This search asks which of 12 films with (100) faces that contain sulfur has an ionisation energy of 4.477 eV to within 0.070 eV. Candidates are calculated one by one with PBEsol, using VASP. For each candidate the band gap is already known from earlier calculations:

```
candidate        crystal structure    film  band gap (eV)
Pb6TeSe2S3(100)               C2/m  12.8 Å          0.850
Pb4TeSe2S(100)              I4/mmm  12.3 Å          0.626
MgCd4Se4S(100)                Imm2   4.3 Å          2.010
GaInS2(100)                 Pmn2_1   7.6 Å          1.044
Be2Cd3TeS4(100)              I-4m2   7.7 Å          0.661
ZnCd2SeS2(100)                Imm2   8.1 Å          1.746
KCuS2(100)                    Cmcm   8.1 Å          0.316
KMnCuS2(100)                 I-4m2   7.8 Å          0.267
BaSeS3(100)                 P2_1/m  16.3 Å          1.086
Cd5TeSe2S2(100)               Imm2   4.3 Å          2.016
MgZn3S4(100)                Pmn2_1   7.7 Å          2.823
Ag3PS4(100)                 Pmn2_1   3.8 Å          1.810
```

In earlier results for films with (100) faces that contain sulfur, a larger band gap usually came with a higher ionisation energy. The search makes use of this.

The search begins with MgZn3S4(100). Its calculated ionisation energy is 6.210 eV.

This is too high, so we go to a crystal with a smaller band gap: GaInS2(100), whose band gap is 1.044 eV. It gives 5.778 eV.

We need a lower value, so we choose KMnCuS2(100) with its smaller band gap of 0.267 eV. It gives 3.554 eV.

A straight line through the last two results puts the target at a band gap of about 0.589 eV. Of the crystals left, Pb4TeSe2S(100) comes nearest, at 0.626 eV, and gives 4.296 eV.

A straight line through the last two points reaches the target at a band gap near 0.714 eV. The best match left is Be2Cd3TeS4(100), with a band gap of 0.661 eV, which gives 4.438 eV.

So this is the crystal that matches the target of 4.477 eV, and the search ends.